One candidate at a time, PW91 calculations in GPAW give the band gap of 11 crystals of two elements, until one reaches 3.2 eV within 0.2 eV. The calculations use structures relaxed with r2SCAN. Each candidate's mean atomic mass is already available, as listed below.

```
candidate	structure	mean atomic mass (u)
Bi2Se3	Pnma	131.0
SnO2	P6_222	50.2
SiO2	P6_222	20.0
CO2	P6_222	14.7
NbAs	I4_1md	83.9
ZrN	NiAs type	52.6
Ga3Pt2	P-3m1	119.9
TlI	Cmcm	165.6
Zr3Cu	Cu3Au type	84.3
GeO2	P6_222	34.9
Cd7Sn	P4/mmm	113.2
```

For crystals of two elements, earlier results show that a higher mean atomic mass mostly goes with a smaller band gap, and the choice of candidates follows this. First, Zr3Cu is calculated: 0.0 eV. This is too low, so a crystal with a lower mean atomic mass is next: SiO2, at 20.0 u. It gives 5.8 eV. A straight line through the last two points meets the target at a mean atomic mass of about 48.8 u, so SnO2 (50.2 u) is next. It gives 2.0 eV. A straight line through the last two results puts the target at a mean atomic mass of about 40.7 u. Of those left, GeO2 comes nearest (34.9 u) and gives 3.3 eV. With the target of 3.2 eV met within tolerance, this crystal ends the search. In total, four runs were made.